We want to know at what biaxial strain in the (10-10) plane the maximum zone-centre phonon frequency without LO shift of BaMg2P2 (P-3m1) comes to 287 cm⁻¹, give or take 1 cm⁻¹. To find out, we run PBE in VASP 6.6.1. Runs can only be done at the following settings: -1.2, 0, +1.2 and +2.4 %.

The first run, at 0 %, gives 300 cm⁻¹. That is too high. One run does not tell us which way to go, so we make a second run at −1.2 %, which gives 307 cm⁻¹. A straight line through the last two runs reaches the target at about +2.2 %. The nearest setting available is +2.4 %, which gives 286 cm⁻¹. This value is close enough to the target, and we stop after three runs.

The following table gives each run mentioned so far, in the order in which it was made.

| strain (%) | max. phonon at Γ, no LO shift (cm⁻¹) |
|---|---|
| 0 | 300 |
| −1.2 | 307 |
| 2.4 | 286 |